At which strain along [0001] under uniaxial stress does the volume per atom of LiAlO2 (R-3m) reach 8.193 Å³, within 0.005 Å³? To answer this, calculations with PBE in the unnamed plane-wave code are run at several settings. In answering it, we can draw only on calculations at -1.5, -1, -0.5 and 0 %, the settings at which runs are possible.

The search opens with a run at -1.5 %, and the result is 8.160 Å³. The result up to this point is too low. It is known that stretching a crystal usually gives it more volume, so the setting has to be shifted accordingly, and with -0.5 % the calculation gives 8.232 Å³. A straight line through the last two runs reaches the target at about -1.04 %. The nearest available setting is -1 %, and there the result is 8.196 Å³. This meets the target of 8.193 Å³ within the tolerance, and so the search is finished.